Among 12 crystals of space group P4_2/mnm, a crystal is sought whose formation energy equals -0.338 eV/atom to within 0.070 eV/atom. Candidates are calculated one after the other with PBE in VASP 6.6.1.

The following table gives the mean atomic mass of every candidate, which is known in advance.

| candidate | mean atomic mass (u) |
|---|---|
| HoNi4P2 | 66 |
| WO2 | 72 |
| SnO2 | 50 |
| SiO2 | 20 |
| Al2GaFe | 45 |
| CrO2 | 28 |
| IrO2 | 75 |
| MoO2 | 43 |
| Er2FeB2 | 82 |
| Y2VB2 | 50 |
| MgBi2O6 | 60 |
| DyFe4Ge2 | 76 |

In earlier results for crystals of space group P4_2/mnm, the mean atomic mass and the formation energy mostly rise together: a higher mean atomic mass goes with a higher formation energy. This is used to select candidates. The search begins with MoO2, which gives -1.779 eV/atom. Since the value is too low, a candidate with a higher mean atomic mass follows, namely IrO2 with 75 u. The calculation gives -0.797 eV/atom. As the value falls short of the target, the next candidate is chosen with a higher mean atomic mass. This is Er2FeB2 (82 u), which yields -0.113 eV/atom. A straight line through the last two results puts the target at a mean atomic mass of about 80 u. DyFe4Ge2 comes nearest among those left, at 76 u. It gives -0.296 eV/atom. This crystal is therefore the one sought, and the search ends.